Finding the biaxial strain in the (0001) plane that gives MgZn3S4 (P3m1) the band gap we want

Here is how I looked for the biaxial strain in the (0001) plane that brings the band gap of MgZn3S4 (P3m1) to 3.359 eV, within 0.010 eV. All runs used HSEsol in VASP 6.6.1. The crystal structures were relaxed with PBEsol before these calculations. For the setting itself, the options are limited to 0, +1, +2 and +3 %.

At 0 %, the first result was 3.479 eV.
After the first result came back too high at an end of the range, the search could only go one way. +1 % was next in line and returned 3.449 eV.
Since the last step moved toward the target without reaching it, I continued to +2 % and got 3.364 eV.
Since that falls inside the tolerance, no further runs were needed. In total it took three runs.